**A prescribed lattice parameter c for GaAlSb2 (P-4m2) and the share of Ga replaced by In required to reach it**

The following question is considered: at which share of Ga replaced by In is a lattice parameter c of 6.1334 Å obtained for GaAlSb2 (P-4m2), within 0.0100 Å? It is answered by calculations with PET-OMat-S+D3(BJ) in UPET. The settings open to calculation are restricted to 0, 33.3, 66.7 and 100 %.

At 100 %, the first run yields 6.3326 Å. A value that is too high was obtained in the first run, which used the end point of the range of settings. The remaining settings all lie on one side of it, and 66.7 % is taken next. It gives 6.2568 Å. If the last two runs are joined by a straight line, the target is reached at about 12 %. The nearest setting that can be used is 0 %, where the value is 6.1345 Å. This value lies within the tolerance of the target, so the search is concluded after three runs.